Among 15 films that contain indium, one with a surface energy of 0.335 J/m² within 0.050 J/m² is sought. Candidates are calculated one after the other with PBEsol using VASP 6.6.1.

For each candidate, the mean nearest-neighbour distance has been determined in previous calculations, as summarised in the table below.

```
candidate          crystal structure    film  mean nearest-neighbour distance (Å)
Ga2In3As5(11-20)                 R3m   8.4 Å                                 2.51
GaInSb2(100)                  Pmn2_1   6.7 Å                                 2.69
MnInNi2(110)                 Heusler   4.2 Å                                 2.47
AlIn2SbP2(100)                  Imm2   8.4 Å                                 2.49
InBSbN(11-20)                   P3m1   3.6 Å                                 1.78
YSc3In2N6(100)                  C2/m  14.6 Å                                 2.20
AlGa2InSb4(11-20)               P3m1   6.6 Å                                 2.67
GaInN2(100)                   Pmn2_1   8.4 Å                                 1.95
InAs(110)                zinc blende   8.8 Å                                 2.62
InSb(11-20)                 wurtzite   4.6 Å                                 2.78
Sc3In2N5(010)                   Immm   6.9 Å                                 2.23
AlGaInSb3(100)                  Imm2   6.6 Å                                 2.70
ScInO3(100)                     C2/m  17.2 Å                                 2.05
Ga2InBiSb2(11-20)               P3m1   6.7 Å                                 2.70
Sr2InPO6(110)                  Fm-3m   8.2 Å                                 1.93
```

The choice of candidates draws on earlier results for films that contain indium, which indicate that a larger mean nearest-neighbour distance mostly goes together with a lower surface energy.

The calculation for Sc3In2N5(010), taken first, gives 1.073 J/m². Since the result exceeds the target, the next candidate is chosen with a larger mean nearest-neighbour distance. This is InAs(110), with a mean nearest-neighbour distance of 2.62 Å, and its calculation yields 0.534 J/m². The straight line defined by the last two results reaches the target at a mean nearest-neighbour distance of approximately 2.76 Å. The next calculation is therefore made for InSb(11-20), whose mean nearest-neighbour distance of 2.78 Å is closest, and gives 0.358 J/m². As this value is within the tolerance of the target, the search is concluded, and this crystal is the one sought.